### Determination of the biaxial strain in the (001) plane required for a target volume per atom in Al5InSb6 (Pm)

The biaxial strain in the (001) plane at which the volume per atom of Al5InSb6 (Pm) reaches 30.26 Å³, within 0.05 Å³, was determined from PBEsol calculations performed with VASP. Runs can be performed only at the settings -1, -0.5, 0, +0.5 and +1 %, and no intermediate values are accessible.

At 0 %, a value of 30.13 Å³ was obtained. The value obtained so far was too low. Since stretching a crystal usually gives it more volume, the search moved to +0.5 %, which gave 30.36 Å³. Although the target of 30.26 Å³ is bracketed by the results for the neighbouring settings 0 % and +0.5 %, both deviate from it by more than the tolerance. The best agreement is found for +0.5 %, with 30.36 Å³. By linear interpolation, the target would be reached at roughly +0.28 %.